Among 11 crystals that contain beryllium, one is sought whose band gap equals 0.65 eV to within 0.10 eV. Candidates are calculated in turn with G0W0@r2SCAN, using VASP. Before these calculations, the structures were relaxed with a different method, r2SCAN.

The mean atomic mass is already known for each candidate and is listed below:

```
candidate       structure  mean atomic mass (u)
BeCd3S4             I-42m                 59.31
BeCd2Se3             P3m1                 78.46
MgBe3Se4            P-43m                 45.90
BeCu2GeTe3Se           P1                 83.81
BeCu2GeSe4            I-4                 65.58
BeSe          zinc blende                 43.99
BeGeAs2             I-42d                 57.87
BeCdSe2             P-4m2                 69.84
ZnBeSe2            Pmn2_1                 58.08
Mg3BeSe4            P-43m                 49.73
MgBeSe2             P-4m2                 47.81
```

For crystals that contain beryllium, previous results indicate that the band gap is mostly smaller where the mean atomic mass is higher. The choice of the next candidate is based on this trend.

Starting with MgBeSe2, one obtains a band gap of 4.28 eV. The value lies above the target. The search therefore turns to BeCu2GeTe3Se, whose mean atomic mass of 83.81 u is higher, and obtains 0.54 eV. The last two results, joined by a straight line, suggest a mean atomic mass of about 82.75 u. Among the candidates not yet calculated, BeCd2Se3 (78.46 u) is closest. It gives 1.97 eV. The search is concluded with a negative result. According to the results so far and the rule applied, the mean atomic mass of the sought crystal ought to lie in the interval from 78.46 u to 83.81 u. Every untried candidate lies outside it. The closest value recorded is 0.54 eV, for BeCu2GeTe3Se.